The objective was an in-plane stress of 1.534 GPa (tolerance 0.200 GPa) for AuPdPb4 (I422), adjusted through the biaxial strain in the (001) plane. Runs were done in GPAW with PBE. The calculations could be set up at -2.4, -1.2, +1.2 and +2.4 % and at no other settings.

Run one was done at -1.2 % and gave -0.836 GPa. It was known that more stretching needs more tensile stress. As the current value was too low, the search moved to +2.4 %, which gave 1.549 GPa. The target of 1.534 GPa was met at +2.4 %, with 1.549 GPa, after two runs.